Search for the biaxial strain in the (0001) plane that brings the density of Li2TaNbO6 (R-3) to 5.66 g/cm³, within 0.02 g/cm³. The values are calculated with PBE in VASP. The set of possible settings is fixed. It consists of -1.5, 0, +1.5 and +3 %.

The search begins at 0 %, with a result of 5.87 g/cm³. Because stretching a crystal usually lowers its density and the current value is too high, the next setting to try is +1.5 %. This yields 5.76 g/cm³. A straight line through the last two runs reaches the target at about +2.9 %. The nearest available setting is +3 %. It gives 5.65 g/cm³. That meets the tolerance, and the search stops after three runs.

All runs are collected below. They appear in the order in which they were made.

\begin{tabular}{lr}
\hline
strain (\%) & density (g/cm³) \\
\hline
0 & 5.87 \\
1.5 & 5.76 \\
3 & 5.65 \\
\hline
\end{tabular}